**Search over biaxial strain in the (111) plane for a chosen volume per atom of Sn4Se3S (Pm-3m)**

At which biaxial strain in the (111) plane does the volume per atom of Sn4Se3S (Pm-3m) come to 28.0 Å³, within 0.1 Å³? Calculations with PBE in the unnamed plane-wave code answer this. At present, the runs are limited to 0, +1.2, +2.4 and +3.6 %.

First, at 0 %: 27.1 Å³. The value so far is too low. Since stretching a crystal usually gives it more volume, the next run uses +2.4 %, which gives 27.7 Å³. The last two runs, joined by a straight line, point to about +3.6 %. The nearest setting available is +3.6 %, and it gives 28.0 Å³. This is within the tolerance, so the search ends here.